The target is a basal-plane product of resistivity and mean free path of 18.738 ×10⁻¹⁶ Ω m², with a tolerance of 0.400 ×10⁻¹⁶ Ω m². We compute candidates from 13 crystals of space group I-4m2 one after the other, using PBEsol in the unnamed plane-wave code. Earlier calculations give the volume per atom for every candidate, as the following table shows.

| candidate | volume per atom (Å³) |
|---|---|
| InCuAg2 | 16.420 |
| TiAl2Ag | 15.964 |
| Zr2Mo2CN | 14.081 |
| HfPdRuSi2 | 15.113 |
| AlCuRu2 | 12.998 |
| WMoC | 12.129 |
| BaMgGa3 | 22.999 |
| CoCuRhMo | 12.497 |
| SrZnCuGe2 | 18.680 |
| TiGa2Ag | 15.899 |
| CuAg2Sn | 16.820 |
| Cu2AgIr | 13.437 |
| BaMgSi3 | 21.601 |

Earlier results for crystals of space group I-4m2 show that those with a larger volume per atom mostly have a larger basal-plane product of resistivity and mean free path. This guides the choice of the next candidate. Candidate one is CuAg2Sn, which yields 11.178 ×10⁻¹⁶ Ω m². To raise the result, we pick BaMgGa3, whose volume per atom is larger at 22.999 Å³. The calculation gives 18.510 ×10⁻¹⁶ Ω m². This crystal matches the target of 18.738 ×10⁻¹⁶ Ω m², and the search stops after two runs.